**Selection among tin-doped crystals that contain nitrogen by change in volume per atom**

This section describes a search among 14 tin-doped crystals that contain nitrogen for one whose change in volume per atom equals 3.9 %, within 0.1 %. Each candidate is calculated individually with SevenNet-0 in SevenNet 0.13.0.

Earlier calculations provide the distance to the site's neighbours for every candidate, as summarised in the following table.

| candidate | crystal structure | defect | mean distance to neighbours (Å) |
|---|---|---|---|
| Sc2AlGaIn2N6 | Pmm2 | Sn-doped, cell of 24 atoms | 2.2376 |
| TaNb2CN2 | P3m1 | Sn-doped, cell of 24 atoms | 2.3890 |
| ZrTi2Cr2N5 | R3m | Sn-doped, cell of 40 atoms | 2.1776 |
| ScAlIn2N4 | P2/m | Sn-doped, −1% biaxial strain in the (001) plane, cell of 32 atoms | 2.2229 |
| CuPN2 | I-42d | Sn-doped, cell of 40 atoms | 2.0456 |
| ScGaN2 | P3m1 | Sn-doped, cell of 36 atoms | 2.1143 |
| AlGa2N3 | I-4m2 | Sn-doped, cell of 30 atoms | 2.0922 |
| MgGeN2 | P3m1 | Sn-doped, cell of 36 atoms | 1.9796 |
| Hf3Ti3C2N4 | Cm | Sn-doped, cell of 36 atoms | 2.3366 |
| Zr2HfTi2NbN6 | Amm2 | Sn-doped, cell of 24 atoms | 2.2819 |
| Zr2InN | P6_3/mmc | Sn-doped, cell of 32 atoms | 3.2251 |
| AlGaIn2N4 | P3m1 | Sn-doped, cell of 32 atoms | 2.1406 |
| HfTi2CN2 | Imm2 | Sn-doped, cell of 30 atoms | 2.3026 |
| Si5GeN8 | R-3m | Sn-doped, cell of 28 atoms | 2.0935 |

Previous calculations on tin-doped crystals that contain nitrogen show a tendency for the change in volume per atom to be smaller when the distance to the site's neighbours is larger. This tendency informs the choice of the next candidate. For Sn-doped AlGa2N3, the first crystal considered, the calculation gives 3.6 %. Being below the target, this result points to a crystal with a smaller distance to the site's neighbours. Sn-doped CuPN2, whose distance to the site's neighbours is 2.0456 Å, gives 3.9 %. The target of 3.9 % is met by Sn-doped CuPN2, which gives 3.9 %. In total, two runs were required.